We ask at which biaxial strain in the (001) plane the band gap of Si2N2O (Cmc2_1) reaches 5.000 eV, within 0.010 eV. We answer this with PBE+D3(BJ) calculations in ABINIT. Structural relaxation preceded these calculations and used PBE. Calculations are available only at -0.5, 0, +0.5 and +1 %.

The first run, at 0 %, gives 4.927 eV.

The result lies below the target. A second run at -0.5 % is needed to find the direction. It yields 4.999 eV. This agrees with the target within the tolerance, and the search ends.